Finding the biaxial strain in the (001) plane at which Cd2PbF6 (I4/mmm) reaches a target band gap

The task is to bring the band gap of Cd2PbF6 (I4/mmm) to 4.040 eV, within 0.020 eV, by changing the biaxial strain in the (001) plane. Each run is an HSE06@PBE calculation in GPAW. The atomic positions and cells had been relaxed with PBE before these runs. Only a fixed set of settings can be used. These are -1.5, 0, +1.5 and +3 %.

We start at +3 %. The result is 3.799 eV. The first run already sat at an end of the range and came out too low. So the search can only move in one direction. We try +1.5 % next. It gives 3.916 eV. We draw a straight line through the last two results. It meets the target near -0.1 %. We run at 0 %, the closest setting, and get 4.027 eV. It is within the tolerance. So three runs were enough to reach the target.